NiWO4 (P2/c): control of the volume per atom by variation of the strain along [100] under uniaxial stress

The aim is to identify the strain along [100] under uniaxial stress for which the volume per atom of NiWO4 (P2/c) equals 10.431 Å³ to within 0.006 Å³. This is addressed by calculations with the unnamed code at the PBEsol level. The settings accessible to the calculations are restricted to 0, +1, +2 and +3 %.

The initial run is performed at +3 % and gives 10.508 Å³.

It is known that stretching a crystal usually gives it more volume. With the value so far too high, +1 % was therefore calculated next, giving 10.428 Å³.

The result therefore agrees with the target of 10.431 Å³ within the tolerance, so no further runs were made. In total, two runs were required.